The aim was to find the biaxial strain in the (0001) plane at which the bulk modulus of CaAlSiH (P3m1) came to 68 GPa, within 1 GPa. The runs used PBEsol in Quantum ESPRESSO. Only a fixed set of settings was available for the simulations: -3, -2, -1 and 0 %.

The search began at −1 %, which gave 60 GPa. The value was below the target, but one run gave no direction, so the next was made at 0 %, giving 57 GPa. According to a linear estimate from the last two points, the target lay at about −3.7 %. The run at −3 %, the nearest setting, gave 68 GPa. This result fell within the tolerance, so no further runs were needed. In all, the search took three runs.